Which of 11 crystals of space group C2/m has a mean nearest-neighbour distance of 2.63 Å, within 0.01 Å? The mean nearest-neighbour distance is calculated with PBE+D3(BJ) in GPAW, one candidate at a time. Known values of mean atomic mass for all candidates are given below.

| candidate | mean atomic mass (u) |
|---|---|
| Hf2VSe6 | 97.97 |
| TaNb2Se6 | 93.40 |
| CdHgCl4 | 75.80 |
| LiGaCl4 | 36.41 |
| ZrSn2S6 | 57.89 |
| HfSn2S6 | 67.59 |
| HfVSe4 | 90.89 |
| HfTiTe4 | 122.79 |
| NbWSe4 | 98.77 |
| TiSn2S6 | 53.07 |
| Hf3TiSe8 | 101.26 |

Earlier results for crystals of space group C2/m show that a higher mean atomic mass mostly comes with a larger mean nearest-neighbour distance. This trend guides the choice of candidates.

For HfSn2S6, the first candidate, the mean nearest-neighbour distance comes out as 2.56 Å. With the result too low, the search turns to a higher mean atomic mass. HfVSe4, with 90.89 u, gives 2.55 Å. With HfVSe4, the result moved away from the target instead of toward it. The mean atomic mass evidently does not account for everything, and the search continues. Since the value falls short of the target, a crystal with a higher mean atomic mass is chosen next. This is Hf3TiSe8, at 101.26 u, which gives 2.63 Å. The search ends here, since this crystal meets the target within the tolerance.